Choice of pressure for a target lattice parameter b in InS (Pnnm)

Problem: at which pressure does the lattice parameter b of InS (Pnnm) reach 10.67 Å, within 0.01 Å? Calculations with PBEsol in VASP answer this. Runs can be carried out at 0, 1, 2 and 3 GPa and at no other setting.

The search begins at 1 GPa, where the value is 10.71 Å. Since the value exceeds the target and one run gives no direction, the next run is at 2 GPa. The result is 10.74 Å.

Fitting a straight line to the last two runs gives roughly -0.3 GPa. The closest setting is 0 GPa, where the value is 10.67 Å. This meets the target 10.67 Å within the tolerance. The search ends, having taken three runs.